Question: at which biaxial strain in the (100) plane does the effective electron mass of LaLuTa2O8 (C2) reach 1.41 mₑ, within 0.01 mₑ? We answer this with PBEsol calculations in VASP 6.6.1. The list of possible settings is fixed: -3.6, -2.4, -1.2 and 0 %. Runs at other settings are not possible.

At 0 %, the first calculation gives 1.43 mₑ.

The opening run used one end of the settings. Its value is above what we want. Only the settings on one side can help now. With −1.2 %, the result is 1.41 mₑ. That is within the tolerance of the target. The search ends here.